Calculations with PBEsol in ABINIT 10.8.3 are used to find, among 10 crystals that contain selenium, one whose band gap is 0.67 eV within 0.08 eV. Candidates are taken one at a time. All crystal structures were relaxed beforehand with PBE. For every candidate, the mean atomic mass is known in advance:

```
candidate      structure  mean atomic mass (u)
Mg2ZnSe2S          I-4m2                 50.67
ScBiSb2Te4Se2         Pm                116.58
SnSe2               Pa-3                 92.22
Pb5Te4Se          I4/mmm                162.54
Pb3Se2S             Immm                135.27
GaInSe2             I222                 85.62
Zn2AlCuSe4         I-42m                 67.15
MgSe              P6_3mc                 51.64
ZnSe            wurtzite                 72.18
Mg3Te2Se            P3m1                 67.85
```

The choice is guided by earlier results for crystals that contain selenium: within that group, those with a higher mean atomic mass mostly show a smaller band gap. The search starts with Pb3Se2S, which gives 0.36 eV. Since the result falls short of the target, ScBiSb2Te4Se2 is chosen next for its lower mean atomic mass of 116.58 u. Its value is 0.71 eV. The search therefore ends here, after two runs, with this crystal as the answer.